**Picking a crystal by its density of states near the Fermi level among crystals with the half-Heusler structure that contain copper**

Which of these 10 crystals with the half-Heusler structure that contain copper has a density of states near the Fermi level of 1.061 states/eV per atom, within 0.030 states/eV per atom? We'll check them one by one, using PBE in GPAW 26.7.0. Each candidate has a known volume per atom from earlier calculations. They are listed below.

```
candidate  volume per atom (Å³)
AlCuAg                   17.416
AlCuPt                   16.914
AlNiCu                   14.511
CuClF                    14.928
AlCoCu                   14.280
CuAgPt                   17.162
MgCuSb                   20.309
MgCuSn                   20.273
GaCuSi                   16.573
CuAgSn                   19.840
```

Earlier results on crystals with the half-Heusler structure that contain copper tell us something. Volumes per atom and densities of states near the Fermi level mostly move in opposite directions there. A larger volume per atom points to a lower density of states near the Fermi level. That guides the search.

The first run is CuAgSn, and it gives 0.368 states/eV per atom.

Below target. Next is GaCuSi, whose volume per atom is smaller, at 16.573 Å³. We get 0.270 states/eV per atom.

That's the wrong way for GaCuSi, even though the rule of thumb said otherwise. So the volume per atom isn't everything. The search goes on. As the result falls short of the target, we turned to AlNiCu, whose volume per atom is smaller (14.511 Å³). The calculated value is 0.507 states/eV per atom.

Too low. So next we want a smaller volume per atom. That's AlCoCu, at 14.280 Å³. It gives 1.054 states/eV per atom.

That matches 1.061 states/eV per atom. This is the one. It took four runs.